At which thickness of a hydrogen-capped film with (11-20) faces does the minimum direct gap of Si3Sn (R3m) reach 1.381 eV, within 0.030 eV? r2SCAN calculations in the unnamed plane-wave code answer this. Only 6.1, 8.1, 10.2 and 12.2 Å are available as settings for the runs.

A first calculation at 12.2 Å yields 1.086 eV.

Since the first run, at an extreme setting, came out too low, the search can only move in one direction. 8.1 Å is next and yields 1.373 eV.

The result is close enough to 1.381 eV, and the search ends here.